A search over volume per atom for a chosen pressure of Li2O (antifluorite)

The aim was to find the volume per atom at which the pressure of Li2O (antifluorite) reached -0.8 GPa, within 0.2 GPa. This was done with BLYP calculations in the unnamed plane-wave code. Runs could be performed only at 8.164, 8.399, 8.492 and 8.658 Å³.

At 8.492 Å³, the first run gave -1.5 GPa. The result up to this point had been too low. As a smaller volume means a higher pressure, 8.164 Å³ lay on the side that should correct this, and it gave 1.6 GPa. A straight line through the last two runs reached the target at about 8.418 Å³. The nearest available setting was 8.399 Å³, which gave -0.7 GPa. That value was close enough to -0.8 GPa, and no further runs were made. In total the search took three runs.